Which of these 14 films with (100) faces has an ionisation energy of 7.97 eV, within 0.20 eV? I calculate the ionisation energy one candidate at a time, with PBE in SIESTA. The structures were relaxed beforehand with r2SCAN. The band gap of every candidate is already known from earlier calculations. I list them here.

```
candidate	crystal structure	film	band gap (eV)
HfTiO4(100)	Pmma	5.8 Å	2.29
MgSb2O6(100)	P4_2/mnm	4.7 Å	1.85
In3AsP2(100)	Imm2	6.3 Å	0.65
ZrGeO4(100)	Cmmm	6.5 Å	1.65
BaTeS2(100)	P-42_1m	3.6 Å	0.93
Cs2S3(100)	Cmc2_1	11.4 Å	1.54
ZnHg2TeS2(100)	Imm2	4.3 Å	2.05
KHF2(100)	I4/mcm	13.7 Å	7.21
LaScAl2O6(100)	Imm2	8.0 Å	3.06
BaZrO3(100)	I4/mcm	11.9 Å	3.50
YSc4N5(100)	C2/m	18.8 Å	0.29
Zn5TeSe2S2(100)	Imm2	8.0 Å	1.86
ScIn2N3(100)	Cmc2_1	16.0 Å	1.26
LaTaSiGeO8(100)	I-4m2	3.5 Å	1.81
```

Previous results for films with (100) faces link band gap and ionisation energy. Those with a larger band gap mostly have a higher ionisation energy, and I choose on that basis.

I begin with ZnHg2TeS2(100) and get an ionisation energy of 5.52 eV.

Below target. The next choice is LaScAl2O6(100), with a larger band gap of 3.06 eV, giving 6.07 eV.

The last two results, joined by a straight line, point to a band gap of about 6.55 eV. I pick KHF2(100), at 7.21 eV, and get 8.00 eV.

This is the crystal I was looking for.